Take NaAuF4 (I4/mcm). We change its biaxial strain in the (110) plane until the density is 5.449 g/cm³, within 0.010 g/cm³. The calculations are PET-OMat-S, done in UPET. The catch is that runs exist for -1, 0, +1 and +2 % and for nothing in between.

At 0 %, the first run gives 5.536 g/cm³. The value came out too high. What we know is that stretching a crystal usually lowers its density. So +1 % is the sensible next step. It gives 5.452 g/cm³. This is close enough to 5.449 g/cm³. We are done, after two runs.